The aim is to find the strain along [001] under uniaxial stress at which Sr2NbAlO6 (P4/mmm) has a density of 5.36 g/cm³, within 0.01 g/cm³. The density is calculated with r2SCAN in VASP 6.6.1. Runs are possible only at the following settings: -2, -1, 0, +1 and +2 %.

At 0 %, the first calculation yields 5.39 g/cm³. The current value is too high. Since stretching a crystal usually lowers its density, the next run moves to +2 %, which gives 5.33 g/cm³. By a linear estimate through the last two points, the target lies at about +1.0 %. The next run uses +1 % and yields 5.36 g/cm³. This meets the target of 5.36 g/cm³ within the tolerance, and the search is complete after three runs.